Problem: find the number of layers for which the calculated electron affinity of ZnCd3Se4 (I-42m) lies within 0.040 eV of 4.655 eV. Method: rVV10, in VASP 6.6.1. A relaxation with PBE+D3(BJ) preceded these calculations and provided the crystal structures. Only the following settings are available for runs: 1, 2, 3 and 5 layers.

We begin at 3 layers and obtain 4.867 eV. Too high, but a single point says nothing about the slope. We therefore run at 5 layers, which gives 5.043 eV. Wrong direction. A run at 2 layers, on the other side, yields 4.681 eV. This result is close enough to the target of 4.655 eV, and we stop here after three runs.